The task: find, among 9 crystals that contain zinc, a crystal whose minimum direct gap comes within 0.1 eV of 2.1 eV. The unnamed code computes one candidate after the other with rVV10. Below, each candidate appears with its known mean atomic mass.

| candidate | structure | mean atomic mass (u) |
|---|---|---|
| ZnSnSe2 | P-6m2 | 85.5 |
| ZnWO4 | P2/c | 52.2 |
| ZnGeSn2O4 | P4/nmm | 54.9 |
| ZnPbS2 | P-6m2 | 84.2 |
| ZnI2 | P4_2/nmc | 106.4 |
| ZnWO4 | I4_1/a | 52.2 |
| MgZnSn2O4 | P4/nmm | 48.9 |
| ZnGeO2 | P4/nmm | 42.5 |
| CdZnS2 | P-6m2 | 60.5 |

For crystals that contain zinc, earlier results link the two properties in opposite directions: where the mean atomic mass is higher, the minimum direct gap is mostly smaller. That pattern steers the search.

The first candidate is ZnPbS2, and its minimum direct gap comes out at 0.4 eV. The result falls short. The next candidate, ZnGeO2, has a lower mean atomic mass of 42.5 u and yields 2.1 eV. This is the crystal the search is after, found after two runs.